The goal is a crystal with a band gap of 1.23 eV, within 0.10 eV. The candidates are 13 crystals that contain oxygen. We compute them one after another with revPBE+D3(BJ) in VASP 6.6.1.

Previous calculations provide the mean nearest-neighbour distance for all candidates. The table below collects them.

| candidate | structure | mean nearest-neighbour distance (Å) |
|---|---|---|
| MgZnO2 | R-3m | 2.1094 |
| LiBiO2 | R-3m | 2.3347 |
| HgO | P3_121 | 2.0775 |
| InCuO2 | P6_3/mmc | 1.9365 |
| GeO2 | P6_3/mmc | 1.7522 |
| MgZnO2 | Pmn2_1 | 1.9748 |
| SiGeO4 | P6_3mc | 1.6376 |
| CaZn5O6 | P3m1 | 2.0044 |
| InAgO2 | R-3m | 2.1162 |
| HgO | rock salt | 2.4479 |
| Ca3PbO | Pm-3m | 2.5973 |
| Si2CO2 | I-4m2 | 1.7164 |
| SiGeO4 | Cmmm | 1.8139 |

In earlier results for crystals that contain oxygen, a larger mean nearest-neighbour distance usually accompanies a smaller band gap. Candidates are chosen with this in mind.

We start with Si2CO2, which gives 2.73 eV. Since the value is above the target, we try MgZnO2 (R-3m), with a larger mean nearest-neighbour distance of 2.1094 Å. This gives 2.67 eV. This exceeds the target. The next candidate has a larger mean nearest-neighbour distance. We choose HgO (rock salt), with 2.4479 Å, which yields 0.00 eV. By a linear estimate, the target corresponds to a mean nearest-neighbour distance of about 2.2920 Å. LiBiO2, at 2.3347 Å, is the nearest remaining choice. It yields 1.28 eV. It matches 1.23 eV within the tolerance. The search ends after four runs.